### Screening crystals that contain cobalt by formation energy

Among 11 crystals that contain cobalt, we seek one whose formation energy is -2.181 eV/atom, to within 0.090 eV/atom. Runs in VASP 6.6.1 with PBEsol give the formation energy candidate by candidate.

For every candidate, the mean atomic mass is known in advance:

| candidate | structure | mean atomic mass (u) |
|---|---|---|
| Fe4CoNi | Pm | 56.83 |
| Co4AgPdSn2 | R3m | 85.93 |
| Cr2Co2SiGe | P-6m2 | 53.76 |
| La2AlCoO6 | P4/mmm | 45.97 |
| CoNi4Si5 | Cmmm | 43.41 |
| CoNi6Sn | P4/mmm | 66.23 |
| Co8Sb3As | P4mm | 75.97 |
| Co6Cu | R-3m | 59.59 |
| Al4Co3Os | Im-3m | 59.37 |
| LaNbCoAu | Amm2 | 121.93 |
| FeCoB2 | Pmn2_1 | 34.10 |

The choice follows a trend seen in earlier results for crystals that contain cobalt. Those with a higher mean atomic mass mostly have a higher formation energy.

For La2AlCoO6, the first candidate, the calculation gives -2.892 eV/atom.

Since the value is too low, we choose CoNi6Sn, whose mean atomic mass is higher at 66.23 u. Its result is -0.079 eV/atom.

By a straight line through the last two results, the target lies near a mean atomic mass of 51.09 u. Closest among those left is Cr2Co2SiGe with 53.76 u, and it gives -0.238 eV/atom.

The search ends without a match. The results so far and the search rule place the wanted crystal at a mean atomic mass between 45.97 u and 53.76 u, but no untried candidate falls in that range. The closest result is that of La2AlCoO6, at -2.892 eV/atom.